The aim is to find which of 9 films that contain cobalt has a density of states near the Fermi level of 1.2 states/eV per atom, within 0.1 states/eV per atom. The density of states near the Fermi level is calculated for one candidate at a time, with PBEsol in Quantum ESPRESSO.

Earlier calculations give the mean nearest-neighbour distance of every candidate. These values are collected in the table below.

| candidate | crystal structure | film | mean nearest-neighbour distance (Å) |
|---|---|---|---|
| Co2Ru3(111) | – | 11 Å, Co at the surface | 2.5417 |
| YCo2Ge2(100) | I4/mmm | 5.9 Å | 2.4014 |
| CoNiPt(010) | Imm2 | 8.9 Å | 2.4871 |
| V2CoSe4(010) | C2/m | 5.0 Å | 2.3235 |
| CoCu(001) | P2/m | 6.1 Å | 2.4077 |
| SrCo2P2(101) | I4/mmm | 10.6 Å | 2.3278 |
| FeCo2NiB2(110) | Fmm2 | 7.2 Å | 2.0216 |
| HfCo2Si2(100) | I4/mmm | 3.7 Å | 2.3028 |
| CoPtSi4(11-20) | R-3m | 5.8 Å | 2.2926 |

The choice of candidates rests on earlier results for films that contain cobalt. In these, the density of states near the Fermi level is mostly higher where the mean nearest-neighbour distance is larger. The search starts with CoPtSi4(11-20), which gives 0.5 states/eV per atom. Being below the target, this calls for a candidate with a larger mean nearest-neighbour distance. Co2Ru3(111), at 2.5417 Å, gives 1.2 states/eV per atom. This value is within the tolerance. The search thus ends after two runs with this crystal.